Search among films with (100) faces for a given ionisation energy

The task is to find, among 10 films with (100) faces, one with an ionisation energy of 3.8 eV to within 0.1 eV. Candidates are calculated one by one with PBE in Quantum ESPRESSO.

The following table gives, for each candidate, the band gap as found in earlier calculations.

\begin{tabular}{lrrr}
\hline
candidate & crystal structure & film & band gap (eV) \\
\hline
SiGe(100) & Pmna & 7.9 Å, H-capped & 1.2 \\
CuBiSCl2(100) & Cmcm & 8.0 Å & 0.9 \\
Cd4HgTe5(100) & Imm2 & 4.7 Å & 1.7 \\
MgTa2O6(100) & P4\_2/mnm & 7.2 Å & 3.2 \\
YSc5N6(100) & C2/m & 6.9 Å & 0.2 \\
Al2GaAs2P(100) & I-4m2 & 6.0 Å & 0.3 \\
HfSnO4(100) & P-42\_1m & 7.3 Å & 2.3 \\
ZrO2(100) & P4\_2/nmc & 3.6 Å & 3.6 \\
Al2Ga3Sb2As3(100) & I-4m2 & 4.2 Å & 1.0 \\
In5As4P(100) & I-4m2 & 6.5 Å & 0.5 \\
\hline
\end{tabular}

Within films with (100) faces, earlier work shows that a higher ionisation energy is mostly found together with a larger band gap, and candidates are chosen accordingly.

The first candidate is MgTa2O6(100), with an ionisation energy of 8.0 eV.

The result exceeds the target. The next candidate is therefore YSc5N6(100), whose band gap is smaller at 0.2 eV, and it yields 3.7 eV.

As the value meets the target of 3.8 eV within the tolerance, the search ends with this crystal.